Search over strain along [11-20] under uniaxial stress for the mean nearest-neighbour distance of NiS2 (P6_3mc)

At which strain along [11-20] under uniaxial stress does NiS2 (P6_3mc) have a mean nearest-neighbour distance of 2.2804 Å? Tolerance 0.0010 Å. Runs use rVV10 in the unnamed plane-wave code. We can compute at -3.6, -2.4, -1.2 and 0 % and at no other settings.

First run at 0 %: 2.2877 Å.

Value too high at this point. Stretching a crystal usually moves its atoms apart, so we try -1.2 % next. The run gives 2.2807 Å.

This meets the target of 2.2804 Å. Done after two runs.